Ge (P6_3/mmc), ionisation energy. Want 4.22 eV, within 0.03 eV. Will scan thickness of a hydrogen-capped film with (10-10) faces. PBEsol calculations in the unnamed code. Settings are limited to 3.5, 6.9, 10.4 and 13.8 Å. Other values cannot be run.

Run 1, at 6.9 Å, gives 4.41 eV. Too high. One run does not show which way to go. Second run at 13.8 Å: 4.16 eV. The target sits between 6.9 Å and 13.8 Å. So 10.4 Å next. Value: 4.24 eV. 4.24 eV at 10.4 Å. Close enough to 4.22 eV. Search finished after three runs.